The aim was to find the strain along [100] under uniaxial stress at which GeSnSe2 (Pmc2_1) attained a band gap of 0.524 eV within 0.009 eV. Calculations were performed with rev-vdW-DF2 in VASP 6.6.1. Only the settings -2, -1, 0, +1 and +2 % were available for the calculations.

The first run, at +2 %, gave 0.687 eV. With the first result too high at an end of the available range, all remaining candidates lay on a single side. 0 % was tried next and gave 0.604 eV.

A linear estimate based on the last two runs gave about -1.9 %, and the next calculation was made at the nearest setting, -2 %. It gave 0.503 eV. The results at -2 % and 0 % bracketed the target. A run at -1 %, within this interval, gave 0.549 eV. No available setting met the target. The target of 0.524 eV lay between the results for -2 % and -1 %, which are neighbouring settings, but neither result fell within the tolerance. The closest was -2 %, with 0.503 eV. Linear interpolation between the two results placed the target at about -1.5 %.